Using VASP with M06-HF, band gap is calculated candidate by candidate to find which of 10 crystals that contain gallium reaches 5.67 eV within 0.06 eV. Crystal structures were relaxed beforehand with HSE06.

The table below lists the known mean atomic mass of every candidate.

```
candidate      structure  mean atomic mass (u)
GaInAsP             Pmm2                    73
Ga2Se3                Cc                    75
AlGaAsP             Pmm2                    51
ScAlGa4In2As8         Pm                    74
AlGa4In3As8           Pm                    78
Ga2Te3                Cc                   104
Sc2AlGa4InAs8         Pm                    69
Sc3AlGa4As8           Pm                    65
Ga2Te2Se              Cc                    95
GaBAsP              Pmm2                    47
```

For crystals that contain gallium, earlier results show that a higher mean atomic mass mostly goes with a larger band gap. This trend guides the choice of the next candidate. The first candidate, Sc2AlGa4InAs8, gives a band gap of 5.74 eV. Since the value is too high, Sc3AlGa4As8 is tried next, having a lower mean atomic mass of 65 u. It yields 5.89 eV. For Sc3AlGa4As8, the value departs from the target despite the guidance from mean atomic mass. Other factors evidently matter, and the search goes on. Next is AlGaAsP, whose mean atomic mass of 51 u is lower. Its result is 5.66 eV. This crystal is the one sought, and the search ends after three runs.